The task is to pick from 11 films that contain tin one whose ionisation energy is 5.9 eV, to within 0.1 eV. I run HSE06@PBE calculations in GPAW 26.7.0 for one candidate after another. I did not relax the structures again, as this had been done beforehand with PBEsol. For each candidate I already know the band gap from earlier calculations:

| candidate | crystal structure | film | band gap (eV) |
|---|---|---|---|
| NaSnN(11-20) | P6_3mc | 6.6 Å | 1.37 |
| Sn2S3(010) | Pnma | 3.8 Å | 3.07 |
| Be5Sn5Sb4P6(110) | – | 10 Å, Sb at the surface | 0.86 |
| GeSnTeS(11-20) | R3m | 4.1 Å | 1.56 |
| MgSnO3(0001) | R-3 | 14.1 Å | 4.59 |
| Si2Ge3Sn(010) | Imm2 | 18.2 Å, H-capped | 1.04 |
| Na2CdSnTe4(100) | I-42m | 8.2 Å | 1.74 |
| SrSnS3(010) | Pnma | 7.7 Å | 1.92 |
| Ba2SnO4(001) | I4/mmm | 13.3 Å | 3.94 |
| Na2CdSnS4(001) | I-42m | 6.6 Å | 1.45 |
| Ge2SnC3(010) | Imm2 | 5.0 Å, H-capped | 3.47 |

I choose using a trend from earlier results for films that contain tin: where the band gap is larger, the ionisation energy is mostly higher as well. I start with MgSnO3(0001), whose ionisation energy comes out as 7.4 eV. The result is above the target. Next I try Sn2S3(010), whose band gap is smaller (3.07 eV), and obtain 6.4 eV. A linear estimate from the last two results gives a band gap of about 2.31 eV. The closest remaining candidate is SrSnS3(010) (1.92 eV), which yields 6.1 eV. The straight line through the last two results crosses the target at a band gap of about 1.15 eV. I therefore calculate Si2Ge3Sn(010) (1.04 eV), which gives 4.4 eV. I draw a straight line through the last two results. It meets the target at a band gap near 1.82 eV, so I take Na2CdSnTe4(100), with 1.74 eV, and get 6.0 eV. This crystal meets the requirement, and the search ends.